Finding a target mean nearest-neighbour distance among crystals of three elements

Target mean nearest-neighbour distance: 2.35 Å, within 0.05 Å. Candidates: 11 crystals of three elements. Calculated one by one, r2SCAN, the unnamed code. Known mean atomic mass for each candidate:

| candidate | structure | mean atomic mass (u) |
|---|---|---|
| RbYTe2 | P6_3/mmc | 107.39 |
| Nb6AlIr | Pm-3 | 97.08 |
| AgPO3 | Fd-3m | 37.37 |
| V2Ir3Ru3 | R-3m | 122.72 |
| Hf3Sn3N8 | P-6 | 71.69 |
| Cs3CoF6 | Fm-3m | 57.17 |
| Sc3CuO | Pm-3m | 42.88 |
| ZrNbSi | P3m1 | 70.74 |
| TaVC2 | P4/mmm | 63.98 |
| K4Br3Cl | Pm-3m | 53.94 |
| MoBiF6 | R-3 | 52.36 |

We pick using a trend seen before in crystals of three elements. Those with a higher mean atomic mass mostly have a larger mean nearest-neighbour distance. The trend is not assumed beyond crystals of three elements. First calculation, RbYTe2: 3.25 Å. Too high. Next comes K4Br3Cl, whose mean atomic mass is lower at 53.94 u. Its result is 3.27 Å. K4Br3Cl moved away from the target, against the rule of thumb. So mean atomic mass is not all that counts. Search continues. Over target, so lower mean atomic mass next. Candidate Sc3CuO, mean atomic mass 42.88 u. Result: 2.34 Å. This is the one. We stop here.